A target ionisation energy among films that contain oxygen

We look for a crystal with an ionisation energy of 4.510 eV, give or take 0.100 eV, among 14 films that contain oxygen. Each candidate is calculated in turn with PBEsol in GPAW 26.7.0.

The candidates and their mean nearest-neighbour distance, as known from earlier calculations, are these:

| candidate | crystal structure | film | mean nearest-neighbour distance (Å) |
|---|---|---|---|
| SrCeO3(11-20) | P3m1 | 3.8 Å | 2.15 |
| MgGeO3(001) | C2/c | 7.6 Å | 1.80 |
| TiO2(001) | Pnma | 18.1 Å | 1.83 |
| Na2O(111) | antifluorite | 16.0 Å | 2.40 |
| ZrHfO4(010) | Pc | 10.5 Å | 2.01 |
| MgO(001) | rock salt | 8.4 Å | 2.10 |
| ScTaO4(100) | I-4m2 | 3.9 Å | 1.93 |
| BaO2(001) | I4/mmm | 10.1 Å | 1.87 |
| Al4SiO8(001) | C2/m | 7.4 Å | 1.78 |
| ZrO2(100) | Pca2_1 | 7.9 Å | 2.01 |
| YVPb2O6(010) | Amm2 | 6.2 Å | 1.94 |
| AlNO4(100) | P2_1 | 7.8 Å | 1.41 |
| SnSiO4(100) | I-4 | 13.1 Å | 1.70 |
| Mg2ZnO3(001) | I4/mmm | 12.7 Å | 2.10 |

In films that contain oxygen, as earlier results show, the ionisation energy mostly decreases as the mean nearest-neighbour distance becomes larger. This served as our guide in the search. We start with AlNO4(100), which gives 7.991 eV. Since the value is too high, the next choice is YVPb2O6(010), with a larger mean nearest-neighbour distance of 1.94 Å. Its result is 5.115 eV. Too high, so we move to a larger mean nearest-neighbour distance. The candidate ZrHfO4(010) has 2.01 Å and gives 7.234 eV. ZrHfO4(010) did not behave as the rule of thumb predicts, so the mean nearest-neighbour distance is not all that counts. The search continues from here. To bring the value down, we take Na2O(111), which has a larger mean nearest-neighbour distance (2.40 Å). This gives 3.103 eV. Since the value is too low, the next choice is SrCeO3(11-20), with a smaller mean nearest-neighbour distance of 2.15 Å. Its result is 4.492 eV. That matches the target of 4.510 eV, and the search stops after five runs.